At what shear strain between [110] and [001] does the minimum direct gap of CdS (zinc blende) reach 1.500 eV, to within 0.005 eV? This is answered with a series of r2SCAN calculations in VASP 6.6.1. Runs are possible at 0, +1.5, +3 and +4.5 % and at no other setting.

The search begins with a run at 0 %. The result is 1.532 eV.

The first run used a setting at the end of the available range, and its result was too high. Only settings on one side therefore remain, and the next to try is +1.5 %, which gives 1.501 eV. This meets the target of 1.500 eV within the tolerance, which concludes the search.